The target was an elastic constant C11 of 46.33 GPa, within 2.00 GPa, for CsCl (CsCl type), to be reached by choosing the pressure. The calculations were done with PET-OMAD-S in UPET 0.3.1. Runs were possible only at 0, 1.5, 3, 4.5 and 6 GPa.

A first run was made at 0 GPa, giving 36.80 GPa. Because the first run had already used an extreme setting and its value was too low, the search could only move in one direction. The next run used 1.5 GPa, which gave 45.49 GPa. This met the target within the tolerance. In all, two runs were made.